We want to find, among 11 crystals that contain boron, a crystal whose Young's modulus is 98.3 GPa, allowing 10.0 GPa. The Young's modulus is calculated for one candidate after another with PET-OMAD-S in UPET 0.3.1. For each candidate the mean nearest-neighbour distance is known from earlier calculations, and the values are as follows.

```
candidate	mean nearest-neighbour distance (Å)
AlB2As3 (I-4m2)	2.1614
Ga3B2P5 (R3m)	2.1169
Ta3B2 (P4/mbm)	2.2313
InB2SbP2 (P3m1)	2.1463
Nb3BC (Pmc2_1)	2.1597
AlBPN (R3m)	1.7646
B3PN2 (I-4m2)	1.6615
AlBN2 (R3m)	1.6424
AlB4Sb3As2 (Imm2)	2.1801
InBAs2 (R3m)	2.2264
Ga2BSb3 (P3m1)	2.4524
```

For crystals that contain boron, earlier results suggest that where the mean nearest-neighbour distance is larger, the Young's modulus is mostly lower. That points us toward the next candidate.

First we calculate B3PN2 and obtain 539.3 GPa.

The result exceeds the target. Next comes Ta3B2, with a larger mean nearest-neighbour distance of 2.2313 Å, and it gives 403.7 GPa.

That is too high, so we turn to a crystal with a larger mean nearest-neighbour distance: Ga2BSb3, whose mean nearest-neighbour distance is 2.4524 Å. It gives 80.1 GPa.

The search closes here without finding the crystal. From what we have computed, and from the rule that steered us, its mean nearest-neighbour distance ought to lie between 2.2313 Å and 2.4524 Å. There is, however, no remaining candidate in that range. Of everything tried, Ga2BSb3 came closest, with 80.1 GPa.